Out of 15 crystals that contain gold, one with a minimum optical phonon frequency of 22.72 cm⁻¹ is sought, within 2.00 cm⁻¹. Each candidate is calculated in turn with PET-OMat-S in UPET 0.3.1. For each candidate, the bulk modulus is already known from previous calculations. The table lists these values.

```
candidate    structure  bulk modulus (GPa)
CuAg3Au2Sn2       Amm2                  83
AgAu2Sn         P4/mmm                  89
InAuPd2           P3m1                 113
InCuAu2           Pmmm                 104
Mn3AuIrMo3          Pm                 243
CuAuSb          P4/nmm                  90
AuPt7            Fm-3m                 234
Al2AuPd        Heusler                 140
CuAuPt4Sn2        Amm2                 155
Ce4CdCu2Au        Pmmm                  65
CuAuI2            P3m1                  35
CuAuSn2          P-6m2                  71
Ag2AuRu           Pmm2                 136
Co3Au5            P4mm                 142
In2Ni2Au          P3m1                 105
```

Earlier results for crystals that contain gold show that those with a higher bulk modulus mostly have a higher minimum optical phonon frequency. This guides the choice of the next candidate. The search starts with CuAuSn2, which gives 42.98 cm⁻¹. The value lies above the target, so the next candidate needs a lower bulk modulus. CuAuI2, with 35 GPa, gives 21.84 cm⁻¹. The result meets the target value 22.72 cm⁻¹. This crystal is the one sought, found after two runs.